### The mean nearest-neighbour distance of Bi7AsSe4 (P3m1) as a function of shear strain between [1-100] and [0001]

Goal: a mean nearest-neighbour distance of 2.9594 Å for Bi7AsSe4 (P3m1), within 0.0007 Å, by choice of shear strain between [1-100] and [0001]. The runs are done with PBE+D3(BJ) in VASP 6.6.1. Only the settings 0, +1.5, +3 and +4.5 % are available for runs.

The first run, at 0 %, gives 2.9739 Å.

The first result, taken at an end of the range, was too high. This leaves only one direction open. Running with +1.5 % gives 2.9687 Å.

A straight line through the last two runs reaches the target at about +4.2 %. The nearest available setting is +4.5 %, which gives 2.9592 Å.

This falls within the tolerance. The search is complete after three runs.

For reference, the runs described so far appear below in the order they were made.

| strain (%) | mean nearest-neighbour distance (Å) |
|---|---|
| 0 | 2.9739 |
| 1.5 | 2.9687 |
| 4.5 | 2.9592 |